GaAlN2 (P3m1), volume per atom. Want 10.963 Å³, within 0.030 Å³. Will scan biaxial strain in the (0001) plane. PBE calculations in VASP. Settings are limited to -3, -2, -1 and 0 %. Other values cannot be run.

First run at 0 %: 11.198 Å³. -2 % is next, because stretching a crystal usually gives it more volume and the value so far is too high. It gives 10.858 Å³. From a straight line through the last two results: about -1.4 %. Nearest setting, -1 %, gives 11.029 Å³. Target 10.963 Å³ sits between -2 % and -1 %. No available setting in between. Neither result is within the tolerance. Closest: -1 %, 11.029 Å³. Straight-line estimate for the target: about -1.4 %.